Screening crystals of space group C2/m that contain nitrogen by density

Which of the 13 crystals of space group C2/m that contain nitrogen has a density of 11.01 g/cm³, give or take 0.20 g/cm³? I checked one candidate at a time with r2SCAN calculations in the unnamed plane-wave code.

Each candidate's mean atomic mass was known in advance:

```
candidate,mean atomic mass (u)
WMo3N4,66.0
Ti5SnN6,36.8
Zr6C5N,51.8
Y2Sc3GaN6,38.9
YSc4N5,33.9
Hf5Nb2N7,84.0
Sc3InN4,38.2
LuCN,67.0
Sc3In2N5,43.5
Ti3Cr2N5,31.8
Hf2Ru5N7,68.6
Y3Sc2GaN6,42.5
Sc2GaIn2N5,45.9
```

To choose, I relied on what earlier results show for crystals of space group C2/m that contain nitrogen: where the mean atomic mass is higher, the density is mostly higher too.

The first candidate was Y3Sc2GaN6, and its density came out as 5.51 g/cm³.

Since the result was too low, I moved to a crystal with a higher mean atomic mass, Hf2Ru5N7 (68.6 u), and got 11.14 g/cm³.

Since this is within the tolerance, this crystal is the answer, found after two runs.